Calculations with WC in GPAW 26.7.0 are used to find the thickness of a film with (100) faces at which MgAg2GeTe4 (I-42m) has a minimum direct gap of 0.51 eV, to within 0.05 eV. The calculations used crystal structures that had been relaxed beforehand with HSE06. The choice is limited to 6.3, 9.5, 12.7 and 15.8 Å, because runs were possible only at these settings.

At 15.8 Å, the first calculation gives 0.35 eV.

With the first run at the limit of the range and its value too low, only the settings on the far side were left to try. 9.5 Å came next and gave 0.54 eV. The result lies close enough to 0.51 eV to count as a match, and the search stopped here.